For Zr3HfN4 (Cmmm), I searched for the biaxial strain in the (010) plane that gives a strain normal to the plane of 0.442 % within 0.060 %, using PBE in Quantum ESPRESSO. Only -1.6, -0.8, +0.8 and +1.6 % can be run, and nothing in between.

First run, at +1.6 %: −0.611 %.

The value so far is too low. Since a crystal that is stretched in a plane usually gets thinner across it, the next setting to try is −0.8 %, which gives 0.308 %.

Continuing in the same direction to −1.6 % gives 0.624 %.

Between −1.6 % and −0.8 % there is no other available setting, and the target, 0.442 %, lies between their results without either one being within the tolerance. −0.8 % comes closest with 0.308 %. Interpolating linearly gives roughly −1.14 % for the target.